# Finding the biaxial strain in the (001) plane that gives CoNiMoSi6 (I4mm) the wanted mean nearest-neighbour distance

The goal is a mean nearest-neighbour distance of 2.3412 Å for CoNiMoSi6 (I4mm), with a tolerance of 0.0006 Å, and the setting we vary is the biaxial strain in the (001) plane. Each run is a PBE calculation in VASP. Runs exist for -1.5, 0, +1.5 and +3 %. Those are the only settings we can pick from.

At -1.5 %, the first calculation comes out at 2.3395 Å.
The value so far is too low. We know that stretching a crystal usually moves its atoms apart, so the next setting should lie on the side that corrects this. That points to 0 %, which gives 2.3411 Å.
This result is within the tolerance, which ends the search.